## Finding a crystal with a chosen volume per atom among crystals of space group P4/mmm that contain oxygen

The task is to find, among 14 crystals of space group P4/mmm that contain oxygen, one with a volume per atom of 14.3 Å³ (within 0.2 Å³). Candidates are calculated one by one using LAK in VASP 6.6.1.

The candidates and their known mean atomic mass are as follows.

| candidate | mean atomic mass (u) |
|---|---|
| CrReO6 | 41.77 |
| NaLaTi2O6 | 35.36 |
| Ba2TaRuO6 | 65.27 |
| BaTiAl2O6 | 33.52 |
| Ba2TaAlO6 | 57.86 |
| RbK2AuO | 75.33 |
| Ba2TiSnO6 | 53.72 |
| LaTi2BiO6 | 53.96 |
| NaLaHf2O6 | 61.49 |
| Sr2NbInO6 | 47.90 |
| W3MoO12 | 52.47 |
| AlPb2BiO6 | 74.64 |
| NaLaZr2O6 | 44.03 |
| LiGaO2 | 27.17 |

We can use a trend seen before in crystals of space group P4/mmm that contain oxygen: a higher mean atomic mass mostly comes with a larger volume per atom. It points to the next candidate.

The first candidate is BaTiAl2O6. Its volume per atom comes out at 10.5 Å³. That is too low, so next is a crystal with a higher mean atomic mass. This is CrReO6, at 41.77 u, and it gives 12.8 Å³. By a linear estimate, the target needs a mean atomic mass of about 47.15 u. Among the remaining crystals, Sr2NbInO6 is closest at 47.90 u. Its result is 14.3 Å³. This crystal meets the target, and we stop.